### Finding the biaxial strain in the (010) plane that gives Hf2AlGa (Cmmm) a chosen volume per atom

For Hf2AlGa (Cmmm), we want the biaxial strain in the (010) plane that gives a volume per atom of 18.75 Å³ within 0.03 Å³. Calculations with PBE in GPAW settle this. Runs are possible only at the following settings: -1, 0, +1 and +2 %.

Our first run is at -1 %. It yields 18.55 Å³. So far the result is too low, and stretching a crystal usually gives it more volume. That points to 0 % as the next setting. It gives 18.74 Å³. That is within the tolerance, which ends the search after two runs.